## Finding the biaxial strain in the (11-20) plane that gives Ti2Co2NiSi4 (P3m1) the wanted strain normal to the plane

Using MACE 0.3.16 with MACE-MPA-0, I looked for the biaxial strain in the (11-20) plane at which the strain normal to the plane of Ti2Co2NiSi4 (P3m1) came to 0.9 %, allowing a deviation of 0.2 %. The set of settings open to calculation was -1.5, -0.75, +0.75 and +1.5 %, and nothing else.

I started at +0.75 %, which gave -0.8 %.

Since a crystal that is stretched in a plane usually gets thinner across it and the current value was too low, the next run went to -0.75 %. That run gave 0.8 %.

The result was within the tolerance, which ended the search after two runs.